Elastic constant C44 across crystals of space group P-6m2: searching for a target value

We have 11 crystals of space group P-6m2 and want the one whose elastic constant C44 is 67.9 GPa, give or take 2.0 GPa. Each candidate is calculated separately with SevenNet-0 in SevenNet. From earlier calculations we already know the formation energy of each candidate:

| candidate | formation energy (eV/atom) |
|---|---|
| Zr3Hf4Al | −0.11 |
| MnZnAl9W | −0.13 |
| YFeNi3Pt | −0.38 |
| Co4GeP | −0.22 |
| NbAlMoC | −0.40 |
| Al2GaInO6 | −2.05 |
| Mn3Al3Co2 | −0.24 |
| MgIn2SnO6 | −1.70 |
| YSc2AlO6 | −3.25 |
| CoNi2Pd | 0.07 |
| TiPdRu2Si2 | −0.50 |

Looking at earlier results for crystals of space group P-6m2, the ones with a higher formation energy mostly show a lower elastic constant C44, so the formation energy serves as a guide in the choice.

Starting with CoNi2Pd, the result is 48.4 GPa. Too low. A lower formation energy should help, so TiPdRu2Si2 is next, with a formation energy of −0.50 eV/atom, and it gives 24.5 GPa. With TiPdRu2Si2 the value went the wrong way, which shows that the formation energy is not the only factor. We are below the target, so I chose Al2GaInO6, which has a lower formation energy (−2.05 eV/atom). The calculation gives 67.5 GPa. So this crystal is the one, found after three runs.